Search of crystals of space group P6_3/mcm for a given mean nearest-neighbour distance

This search looks for a crystal among 10 crystals of space group P6_3/mcm whose mean nearest-neighbour distance comes to 1.7683 Å, to within 0.0500 Å. Each is calculated in turn with PET-MAD-S 1.6 in UPET. Available beforehand: mean atomic mass for every candidate.

```
candidate,mean atomic mass (u)
CuAu2Sn3,135.60
Ta5Si3,123.63
Li2CO3,12.31
Zr5AlSn3,93.25
Hf5CuSn3,145.79
Zr5Sn4,103.44
La5Sb3,132.48
Ti3W2Si3,74.44
K2CO3,23.03
Na2CO3,17.66
```

Among crystals of space group P6_3/mcm, earlier results link a higher mean atomic mass to a larger mean nearest-neighbour distance in most cases. The search uses this to pick the next candidate.

The first crystal calculated is Zr5AlSn3, with a mean nearest-neighbour distance of 2.8805 Å.

This is too high, so a crystal with a lower mean atomic mass comes next: Na2CO3, whose mean atomic mass is 17.66 u. It gives 1.6598 Å.

Straight-line estimate for mean atomic mass: 24.38 u. Of the remaining crystals, K2CO3 (23.03 u) comes closest. Result 1.7783 Å.

This crystal meets the target within tolerance. The search stops here.